# The shear modulus of Ga2O3 (R-3c) as a function of pressure

For Ga2O3 (R-3c), the shear modulus depends on the pressure. We look for the setting that gives 101.88 GPa, within 0.60 GPa, using PBEsol in VASP 6.6.1. Not every setting can be computed. The runs are limited to 0, 3, 6 and 12 GPa.

Our first run is at 0 GPa. It yields 94.90 GPa. The opening run, at one extreme of the settings, fell short of the target. Because of this, only settings on one side are left. We try 6 GPa next and obtain 101.97 GPa.

We are now within the tolerance, and the search is complete. The runs can also be interpolated. This gives about 5.92 GPa as the setting for exactly 101.88 GPa.